Our goal here: a volume per atom of 14.050 Å³ for ZrMoO5 (Pm), within 0.030 Å³, by choosing the right biaxial strain in the (010) plane. All runs are done with CHGNet 0.3.0+D3(BJ) in the chgnet package. Runs can only be done at the following settings: -1, -0.5, 0, +0.5 and +1 %.

We start at 0 % and get 13.915 Å³.

A value that is too low has to be corrected, and because stretching a crystal usually gives it more volume, the correction means going to +0.5 %. That run gives 14.044 Å³.

This is within the tolerance of the target, so the search stops here.